Goal: pick, from 15 crystals of space group F-43m that contain oxygen, a crystal with a Young's modulus of 257 GPa within 7 GPa. The Young's modulus comes from PBEsol runs in GPAW, one candidate at a time.

Earlier calculations give the formation energy of each candidate, as listed below.

```
candidate   formation energy (eV/atom)
Mg4TiSnO8                       -2.623
TiSiO4                          -2.873
KBaNbPbO6                       -2.204
MgAl4PbO8                       -2.581
BaSrZnTeO6                      -2.081
Na4WMoO8                        -2.127
HfGeO4                          -2.395
MgAl4CdO8                       -2.740
SiGeO4                          -2.105
BaSrZrTiO6                      -3.282
BaSrHfTiO6                      -3.293
Mg4ZrSnO8                       -2.668
ZnIn4CdO8                       -1.531
TiCO4                           -2.012
MgSc4ZnO8                       -3.170
```

Within crystals of space group F-43m that contain oxygen, a higher formation energy mostly means a lower Young's modulus, as earlier results show. This trend steers the selection.

Starting with HfGeO4, we obtain 51 GPa.

Below target. Next comes BaSrHfTiO6, with a lower formation energy (-3.293 eV/atom), and the result is 267 GPa.

A linear estimate places the target at about -3.251 eV/atom in formation energy, so we run BaSrZrTiO6, whose formation energy of -3.282 eV/atom is nearest. The result is 256 GPa.

That value meets the target, which identifies this crystal and ends the search.